Using PBEsol in VASP, I searched 15 crystals of space group C2 for a static permittivity of 4.90, within 0.50, one calculation at a time. I started from earlier calculations, which provide the band gap of every candidate, as listed below.

```
candidate    band gap (eV)
TiSn2O6               2.71
Al2BBiO6              3.52
TiSi2GeO8             4.43
Si3Ge2SnN8            2.29
K2GeSnO4              2.45
TiC2O6                3.28
Li4ZrTiO6             2.95
NaCuH2Se2             1.89
GeC3O8                4.20
Ti2GeO6               3.81
Al2Au2SeS3            1.60
Mg3ZnSi4O12           4.09
GeSnSe2S2             1.54
Si3CO8                5.84
NaCuH2S2              2.43
```

Earlier results offer a useful hint for crystals of space group C2. Those with a larger band gap mostly have a lower static permittivity, so I chose with that in mind. The search opens with Li4ZrTiO6, whose static permittivity turns out to be 37.71. The result is above the target, so I picked Si3CO8, whose band gap is larger at 5.84 eV. It gives 4.85. With this, the search is over: this crystal is the one I was after.